We now ask which of 16 crystals of three elements has a minimum direct gap of 4.267 eV, within 0.200 eV, calculating the minimum direct gap for one candidate at a time with PBE in Quantum ESPRESSO 7.5. The following table summarises the volume per atom for all candidates, as obtained in earlier calculations.

```
candidate	volume per atom (Å³)
YAlO3 (cubic perovskite)	10.272
GaHF2 (P4/mmm)	12.754
TiSiO4 (I-4)	20.831
Al3Ga2Sb5 (I-4m2)	30.096
LiIO3 (P6_3)	13.985
BaCa2F6 (Immm)	16.075
Ga5As4P (I-4)	23.118
Sc3InN4 (Cmmm)	11.886
CaTiO3 (cubic perovskite)	11.703
Rb2SnBr6 (Fm-3m)	36.961
Mg2SiO4 (I4/mmm)	9.343
Ca3PI3 (Pm-3m)	34.022
MgHgSe2 (P3m1)	28.823
NaCuO (I4/mmm)	15.650
Zr3Si3N8 (R3)	12.027
Mg3ZnO4 (Pmmm)	9.758
```

Among crystals of three elements, a larger volume per atom has mostly gone together with a smaller minimum direct gap in earlier results. We use this trend to decide which candidate to try next. We start with Sc3InN4, whose minimum direct gap comes out as 0.805 eV. Since the value is too low, the search turns to a smaller volume per atom, choosing Mg2SiO4 (9.343 Å³). It gives 4.327 eV. With this result inside the tolerance, we have found the crystal we were looking for.